## Finding the biaxial strain in the (100) plane that gives NiP2 (C2/c) a chosen maximum zone-centre phonon frequency without LO shift

The aim is to find the biaxial strain in the (100) plane giving NiP2 (C2/c) a maximum zone-centre phonon frequency without LO shift of 390.7 cm⁻¹, accurate to 4.0 cm⁻¹. Each run is a MACE-MPA-0+D3(BJ) calculation in MACE. Any answer must be taken from the settings that can actually be run, which are -1.6, -0.8, 0, +0.8 and +1.6 %.

The first run, at 0 %, gives 400.8 cm⁻¹.
The value is too high, but one run alone does not tell us which way to move. A second run at +1.6 % gives 364.3 cm⁻¹.
A straight line through the last two runs reaches the target at about +0.44 %. The nearest available setting is +0.8 %, which gives 382.0 cm⁻¹.
The target of 390.7 cm⁻¹ sits between the values for the adjacent settings 0 % and +0.8 %, and neither lies within the tolerance. The search therefore stops with no setting found. The best of the two is +0.8 %, at 382.0 cm⁻¹, and linear interpolation suggests the target would be reached at about +0.43 %.